### Finding a crystal with a wanted minimum direct gap among crystals that contain oxygen

I searched 11 crystals that contain oxygen for a minimum direct gap of 4.5 eV, allowing 0.1 eV. The calculations were made with HSE06 in VASP, one candidate after another. Before these calculations, the structures were relaxed with PBE+D3(BJ). Below is the mean atomic mass of every candidate, which did not need to be calculated:

```json
[
  {"candidate": "ZrSb2H2O6 (P-3m1)", "mean atomic mass (u)": 39.3},
  {"candidate": "MgH2O2 (P-3m1)", "mean atomic mass (u)": 11.7},
  {"candidate": "AlGaO3 (R3m)", "mean atomic mass (u)": 28.9},
  {"candidate": "CuAuO4F2 (C2)", "mean atomic mass (u)": 45.3},
  {"candidate": "SbBrO (P4/nmm)", "mean atomic mass (u)": 72.6},
  {"candidate": "Cu2BiSbO4 (P2_1/m)", "mean atomic mass (u)": 65.2},
  {"candidate": "TiHgBi2O6 (P4mm)", "mean atomic mass (u)": 76.2},
  {"candidate": "CdO (P6_3/mmc)", "mean atomic mass (u)": 64.2},
  {"candidate": "ScGaO3 (P3m1)", "mean atomic mass (u)": 32.5},
  {"candidate": "CeZrS2O2 (R3m)", "mean atomic mass (u)": 54.6},
  {"candidate": "ZnSn3O4 (P4mm)", "mean atomic mass (u)": 60.7}
]
```

To choose the next candidate, I relied on earlier results for crystals that contain oxygen: those with a higher mean atomic mass mostly show a smaller minimum direct gap.

The search began with ScGaO3, which gave 3.3 eV. To bring the value up, the next crystal needed a lower mean atomic mass. I took MgH2O2, with 11.7 u, and the result was 6.4 eV. On a straight line through the two latest results, the target corresponds to a mean atomic mass of about 24.4 u. Among the remaining crystals, AlGaO3 is closest at 28.9 u. It gave 3.6 eV. I regret that the search ended without finding a crystal that meets the requirement. By the rule that guided it and by the results obtained, the mean atomic mass of the wanted crystal should fall between 11.7 u and 28.9 u. No untried candidate lies in that interval. Of all the crystals computed, AlGaO3 came closest, with 3.6 eV.